Target: a heat capacity at 300 K of 21.54 J/(K·mol of atoms) ± 0.06 J/(K·mol of atoms) for GaP (zinc blende). The setting varied is share of Ga replaced by Al, and each run is a PBEsol calculation in VASP. The available settings are limited to 0, 25, 50, 75 and 100 %.

Run 1 is at 50 % and gives 21.26 J/(K·mol of atoms). The result is under the target, but one run alone gives no direction. At 75 %, the value is 20.96 J/(K·mol of atoms).

From a linear estimate the target should lie at roughly 27 %. The run is made at 25 %, the closest available setting, and returns 21.57 J/(K·mol of atoms). This is within the tolerance of the target, so the search ends here.

The table below lists every run described above, in the order in which they were carried out.

```json
[
  {"share replaced (%)": 50, "isobaric heat capacity at 300 K (J/(K·mol of atoms))": 21.26},
  {"share replaced (%)": 75, "isobaric heat capacity at 300 K (J/(K·mol of atoms))": 20.96},
  {"share replaced (%)": 25, "isobaric heat capacity at 300 K (J/(K·mol of atoms))": 21.57}
]
```